This section records a search for the strain along [1-100] under uniaxial stress that brings the volume per atom of InAgO2 (R-3m) to 14.429 Å³, with a tolerance of 0.020 Å³. All runs use HSEsol in the unnamed plane-wave code. Calculations are available only at the following settings: -2.4, -1.2, 0, +1.2 and +2.4 %.

The search begins at 0 %, which gives 14.346 Å³. Because stretching a crystal usually gives it more volume, a value that is too low points the search towards +2.4 %, where the result is 14.521 Å³.

The last two runs, joined by a straight line, point to about +1.1 %. The nearest setting that can be used is +1.2 %, giving 14.432 Å³. That is close enough to 14.429 Å³, and no further runs are made. In total three runs were needed.